Screening crystals of space group P-3m1 for a chosen formation energy

Out of 11 crystals of space group P-3m1, we want the one with a formation energy of -0.583 eV/atom, within 0.060 eV/atom. Candidates are calculated in turn with PBEsol, using the unnamed code. Earlier calculations provide the mean nearest-neighbour distance for every candidate, listed in the following table.

| candidate | mean nearest-neighbour distance (Å) |
|---|---|
| Al3Pd2 | 2.53 |
| Ti3Al2Mo3C4 | 2.21 |
| ZrMo3N4 | 2.17 |
| GeSn | 2.61 |
| Mg2TiO4 | 1.89 |
| Ag2AuSb | 2.85 |
| Cu2AuCl3 | 2.50 |
| Zr2WN3 | 2.21 |
| LaAl2Ga2 | 2.67 |
| LaGa2N3 | 2.25 |
| AlFe2Sn | 2.48 |

Among crystals of space group P-3m1, a larger mean nearest-neighbour distance has mostly gone with a higher formation energy in earlier results. That guides which candidate we try.

For GeSn, the first candidate, the formation energy is 0.123 eV/atom.

Since that is too high, we choose AlFe2Sn, with a smaller mean nearest-neighbour distance of 2.48 Å, and obtain -0.058 eV/atom.

A linear estimate through the last two points suggests a mean nearest-neighbour distance near 2.10 Å. ZrMo3N4, with 2.17 Å, is the nearest candidate left, and it gives -0.797 eV/atom.

Drawing a line through the last two points, the target sits near a mean nearest-neighbour distance of 2.26 Å. LaGa2N3 comes closest with 2.25 Å and gives -0.331 eV/atom.

Too high. We move to a smaller mean nearest-neighbour distance and take Ti3Al2Mo3C4, with 2.21 Å, which gives -0.587 eV/atom.

So this crystal is the one we were looking for.